Calculations with revPBE, run in GPAW, are made one candidate at a time to find which of 9 crystals of space group P2_1/c reaches a minimum direct gap of 2.4 eV, within 0.1 eV. The crystal structures had been relaxed with PBEsol before these calculations.

Each candidate is listed here with its mean atomic mass, which needs no new calculation.

```
candidate  mean atomic mass (u)
FeAsS                     54.28
ZnGeN2                    41.51
SiP2O7                    20.20
HfO2                      70.16
SiGeO4                    27.45
OsAsS                     99.07
SnSiO4                    35.13
PdPtSe4                  102.90
RuAsS                     69.35
```

The choice here is guided by earlier results for crystals of space group P2_1/c: a higher mean atomic mass mostly comes with a smaller minimum direct gap.

Calculating HfO2 first gives a minimum direct gap of 4.2 eV.

Too high. A higher mean atomic mass should help, so PdPtSe4 (102.90 u) comes next and yields 0.5 eV.

Too low. A lower mean atomic mass should help, so OsAsS (99.07 u) comes next and yields 1.5 eV.

No match was found. The expected mean atomic mass lies between 70.16 u and 99.07 u, based on the results collected and on the rule that steered the search. None of the candidates not yet tried falls inside this interval. The one that came closest was OsAsS, with 1.5 eV.